We look for a mean nearest-neighbour distance of 2.40 Å, within 0.01 Å, among 12 crystals of space group P2/m that contain chlorine. The candidates are calculated one after the other with PBE+D3(BJ), run in the unnamed plane-wave code. Each candidate comes with a known mean atomic mass, as listed here.

| candidate | mean atomic mass (u) |
|---|---|
| ScTaSb2Cl2 | 90 |
| CuSbCl4 | 55 |
| InCuCl4 | 53 |
| ScTaAs2Cl2 | 74 |
| ScTaP2Cl2 | 60 |
| Lu2PBrCl2 | 89 |
| CaMgCl4 | 34 |
| YCuCl4 | 49 |
| ScTaBi2Cl2 | 119 |
| AlCuCl4 | 39 |
| ScCuCl4 | 42 |
| Sc2PBrCl2 | 45 |

A trend from earlier results guides the choice. Among crystals of space group P2/m that contain chlorine, those whose mean atomic mass is higher mostly have a mean nearest-neighbour distance that is larger.

1. We begin with Lu2PBrCl2. Its mean nearest-neighbour distance comes out as 2.58 Å.
2. The value is above the target. We therefore choose AlCuCl4, which has a lower mean atomic mass of 39 u, and obtain 2.35 Å.
3. The last two results define a straight line. It reaches the target at a mean atomic mass of roughly 50 u, so we take YCuCl4, with 49 u. The result is 2.58 Å.
4. A linear estimate from the last two results points to a mean atomic mass of about 41 u. Among the remaining crystals, ScCuCl4 is closest at 42 u, and it yields 2.48 Å.

No crystal turned up this time. Taken together, the results and the search rule point to a mean atomic mass between 39 u and 42 u. Yet every candidate still untried lies outside that interval. So the search closes here, and the best result remains that of AlCuCl4, with 2.35 Å.